Which of 12 crystals that contain tin has a minimum direct gap of 2.429 eV, within 0.090 eV? The minimum direct gap is determined for one candidate at a time with VASP 6.6.1 using PBE+D3(BJ). All crystals were first relaxed at the PBEsol level, and these structures were then used throughout. Each candidate's mean atomic mass, known from the outset, is collected in the table that follows.

```
candidate   structure  mean atomic mass (u)
Al4SnO8          C2/m                 27.28
SiGeSn2O8        Pmmm                 38.84
Na2SnO2    P2_12_12_1                 39.34
SnO2           rutile                 50.24
CdSn5O6            Cm                 66.83
Sn2SeS3          Imm2                 68.76
Sn3N4          P6_3/m                 58.88
Li2SnN2         P-3m1                 32.12
SnO2           P3_221                 50.24
Mg2SiSnN4         I-4                 31.43
Si3SnC4          P3m1                 31.38
MgSnO3            R-3                 38.20
```

The choice of candidates was guided by earlier results for crystals that contain tin, in which a higher mean atomic mass is mostly accompanied by a smaller minimum direct gap.

Calculated first, CdSn5O6 has a minimum direct gap of 0.928 eV. The value lies below the target, which points to a candidate whose mean atomic mass is lower. For SnO2 (rutile), with 50.24 u, the result is 0.991 eV. As the result falls short of the target, the search turns to a crystal with a lower mean atomic mass, namely Si3SnC4 (31.38 u), and obtains 2.616 eV. Drawing a straight line through the two most recent results places the target at a mean atomic mass of roughly 33.55 u, which leads to Li2SnN2 (32.12 u) and a result of 2.307 eV. Because the last value is too low, Mg2SiSnN4 is chosen next for its lower mean atomic mass of 31.43 u, yielding 2.473 eV. This crystal is therefore the one that was sought, and the search ended there.